Target: a lattice parameter c of 16.813 Å ± 0.020 Å for In3CuAg2Au9 (P3m1). Runs with PBE in VASP vary the pressure until the target is met. Runs are possible only at 0, 2, 4, 6 and 8 GPa.

The first try uses 6 GPa and yields 16.669 Å. Because pressure usually shortens the lattice parameters, a value that is too low calls for a step toward 2 GPa. That run yields 16.869 Å. The linear estimate from the last two runs is about 3.1 GPa. We run at 4 GPa, the closest available setting, and get 16.763 Å. The target, 16.813 Å, falls between two neighbouring settings, 2 GPa and 4 GPa. Neither result lies within the tolerance, so no setting fits. 4 GPa comes nearest with 16.763 Å. By linear interpolation, the target corresponds to about 3.1 GPa.

In order of execution, the runs are as follows.

```
pressure (GPa)   c (Å)
6               16.669
2               16.869
4               16.763
```